We look for the biaxial strain in the (001) plane at which Re3B (Cmcm) has a mean nearest-neighbour distance of 2.2272 Å, within 0.0020 Å. The runs use r2SCAN in VASP. We can only run the calculations at -1.5, -1, -0.5 and 0 %.

The first run, at 0 %, gives 2.2301 Å. So far the result is too high. We know that stretching a crystal usually moves its atoms apart. This points to -0.5 %, which gives 2.2224 Å. No setting meets the target. -0.5 % and 0 % are neighbours, and the target of 2.2272 Å lies between their results. Neither is within the tolerance. The closest is 0 %, with 2.2301 Å. A straight line between the two reaches 2.2272 Å at about -0.19 %.